Using PET-OMat-S in UPET, we calculate the volume per atom of Co3NiSi4 (R3) at several values of the biaxial strain in the (0001) plane until it reaches 10.57 Å³, within 0.04 Å³. Here the available settings are -3, -1.5, 0, +1.5 and +3 %, and results exist for no others.

The first run, at 0 %, gives 10.96 Å³.

The result up to now is too high. It is known that stretching a crystal usually gives it more volume, so the setting should be changed in that sense, and we therefore try -1.5 %, obtaining 10.76 Å³.

On a straight line through the last two points, the target lies at about -2.9 %. The closest setting we can use is -3 %, and there the result is 10.59 Å³.

The result agrees with 10.57 Å³ to within the tolerance, and no further runs are needed.